Tuning the density of PtIr (R-3m) by biaxial strain in the (10-10) plane

At what biaxial strain in the (10-10) plane does PtIr (R-3m) have a density of 21.266 g/cm³, within 0.070 g/cm³? Calculations with r2SCAN in VASP answer this. Of all possible settings, only -1.5, 0, +1.5 and +3 % are covered by calculations.

A first calculation at +3 % returns 21.056 g/cm³.

So far the result is too low, and stretching a crystal usually lowers its density. The search therefore moves to 0 %, which gives 21.741 g/cm³.

A straight line through the last two runs reaches the target at about +2.1 %. The nearest available setting is +1.5 %, which gives 21.401 g/cm³.

The target of 21.266 g/cm³ lies between the results for the neighbouring settings +1.5 % and +3 %, but neither result is within the tolerance. The closest is +1.5 %, with 21.401 g/cm³. A straight line between the two results reaches the target at about +2.1 %.